At what thickness of a film with (110) faces does the mean nearest-neighbour distance of WSiGe (I4mm) reach 2.551 Å, within 0.001 Å? We answer this with PBE calculations in Quantum ESPRESSO 7.5. We can carry out calculations at 4.6, 7, 9.3 and 11.6 Å, and at no other settings.

Starting at 9.3 Å, we obtain 2.559 Å. Too high, but a single run gives no direction, so we added a run at 11.6 Å. It gives 2.567 Å.

The result moved away from the target, so the next run is at 7 Å, in the opposite direction, giving 2.551 Å. This is close enough to 2.551 Å, and the search ends after three runs.